**Finding the share of P replaced by Sb that gives BP (zinc blende) the wanted mean nearest-neighbour distance**

For BP (zinc blende), I want to know at which share of P replaced by Sb the mean nearest-neighbour distance equals 1.991 Å to within 0.010 Å. I run Quantum ESPRESSO with PBE at a series of settings to find out. Runs are possible only at 0, 25, 50, 75 and 100 %, so the answer has to come from these settings.

At 75 % I get 2.122 Å.

This is too high. One run does not tell me which direction to go, so I made a second run at 100 %, which gives 2.282 Å.

The linear estimate from the last two runs is about 55 %. At 50 %, the nearest setting I can use, the result is 2.080 Å.

On a linear estimate through the last two runs, the target lies at about 28 %. I used 25 %, the nearest available, and obtained 2.029 Å.

Drawing a straight line through the last two results, I estimate the target at roughly 6 %. I ran the closest available setting, 0 %, and got 1.969 Å.

I found no setting that works. The target of 1.991 Å falls between the results for 0 % and 25 %, and there is no available setting between these two. Both results miss the tolerance. The closest is 0 %, at 1.969 Å. Interpolating linearly, I estimate that the target would be reached at about 9 %.